Question: which of 8 films with (010) faces has an electron affinity of 4.324 eV, within 0.090 eV? Electron affinity was calculated one candidate at a time with rev-vdW-DF2 in VASP 6.6.1. All calculations use structures relaxed previously with r2SCAN.

The band gap of each candidate is known from earlier calculations:

```
candidate      crystal structure             film  band gap (eV)
Ge6TeSe5(010)                 Cm           17.8 Å           0.63
SiGe(010)                     Cm  7.9 Å, H-capped           1.16
SrSnS2(010)               P2_1/c           17.5 Å           1.59
ZrHfO4(010)                   Pc           15.7 Å           3.74
Pb3TeSe2(010)               C2/c           19.8 Å           0.35
GeSnO4(010)                 Cmmm           13.3 Å           1.09
Ta2O5(010)                  Pmmn            6.5 Å           1.96
SnSiO4(010)                 Cmmm           16.1 Å           1.58
```

Previous results for films with (010) faces say that a larger band gap mostly means a smaller electron affinity, at least within this group. The search relies on that.

1. First candidate: SiGe(010), with an electron affinity of 3.560 eV.
2. Since the value is too low, a smaller band gap is needed. Pb3TeSe2(010), with 0.35 eV, gives 4.503 eV.
3. From a straight-line estimate the target should lie at a band gap of about 0.50 eV. Next is Ge6TeSe5(010) (0.63 eV), giving 4.386 eV.

That is close enough to 4.324 eV to be within the tolerance, so this crystal is the one sought.